Among 11 crystals of four elements, a crystal with a Young's modulus of 64 GPa, to within 8 GPa, was sought. Candidates were calculated one after another with MACE-MPA-0, using MACE. The following table records the volume per atom of the candidates, taken from calculations made earlier.

| candidate | structure | volume per atom (Å³) |
|---|---|---|
| VTl3Se3S | R3m | 29.06 |
| InBAsP | Pm | 19.47 |
| TiAlAgTe4 | I-4 | 33.97 |
| Sc2TiGeO7 | Cm | 13.19 |
| LaZn2SbO6 | R-3 | 13.98 |
| La3PrCl4O4 | I4mm | 19.43 |
| AlGaB2N4 | P-42m | 8.34 |
| Zn4Te2SeS | P3m1 | 25.84 |
| NbV2CN2 | Pm | 10.48 |
| Zr3Co2WSi3 | Amm2 | 15.50 |
| InBAsP | I2_12_12_1 | 19.45 |

Earlier results for crystals of four elements showed that those with a larger volume per atom mostly had a lower Young's modulus, and this guided the choice of candidates.

1. LaZn2SbO6 was calculated first, and its Young's modulus was found to be 122 GPa.
2. The value lay above the target, so the search moved to a larger volume per atom. For La3PrCl4O4, with 19.43 Å³, the calculation gave 79 GPa.
3. A straight line through the last two results put the target at a volume per atom of about 21.33 Å³. Of the candidates left, InBAsP (Pm) came nearest, at 19.47 Å³, and it gave 61 GPa.

With this result the search was complete, as the crystal met the target.